The task is to find the biaxial strain in the (001) plane at which the density of PbZrO3 (P4mm) reaches 7.948 g/cm³, within 0.010 g/cm³. This is determined by calculations with PET-MAD-S 1.6 in UPET. Runs are limited to -2, -1, 0, +1 and +2 %.

The search starts at 0 %, with a result of 7.882 g/cm³. So far the value is too low. It is known that stretching a crystal usually lowers its density. The next setting is therefore -2 %, which gives 8.005 g/cm³.

A straight line through the last two runs reaches the target at about -1.1 %. The nearest available setting is -1 %, which gives 7.952 g/cm³. This meets the target of 7.948 g/cm³ within the tolerance, and the search stops here.